The aim was to find, among 13 crystals that contain lanthanum, a crystal whose density of states near the Fermi level equals 0.71 states/eV per atom to within 0.03 states/eV per atom. Each candidate was calculated in turn using r2SCAN in the unnamed code. Values of volume per atom for each candidate, taken from earlier calculations, are listed below.

```
candidate  structure  volume per atom (Å³)
LaTe       rock salt                 34.24
LaMg2TaO6     P4/mmm                 15.44
La2YO2        I4/mmm                 29.46
LaZnNi2Si       I4mm                 16.85
LaSi2Ge2       P-3m1                 21.71
LaMgBN        P4/nmm                 15.85
LaMg2Ge2       P-3m1                 25.15
LiLaSi3         I4mm                 18.79
LaInSb        I4_1md                 31.24
LaZnPt2       P4/mmm                 19.22
LaZn       CsCl type                 26.43
LaGa            Cmcm                 28.05
LaTiAl4       P6/mmm                 20.13
```

In previous work on crystals that contain lanthanum, crystals with a larger volume per atom were found for the most part to have a higher density of states near the Fermi level. This observation informed the order in which candidates were examined. We began with LaMgBN, for which the density of states near the Fermi level was calculated to be 0.30 states/eV per atom. To raise the value, a candidate with a larger volume per atom was selected. LaMg2Ge2, with 25.15 Å³, gave 0.54 states/eV per atom. A straight line through the last two results places the target at a volume per atom of about 31.74 Å³. Of the remaining candidates, LaInSb (31.24 Å³) comes closest, and it gave 0.38 states/eV per atom. Contrary to the rule of thumb, the value for LaInSb lies further from the target, so the volume per atom is not all that matters. The search was continued. With the result below the target, the search moved to LaTe, whose volume per atom is larger at 34.24 Å³, and obtained 0.69 states/eV per atom. As the value lies within the tolerance, this is the crystal sought, found after four runs.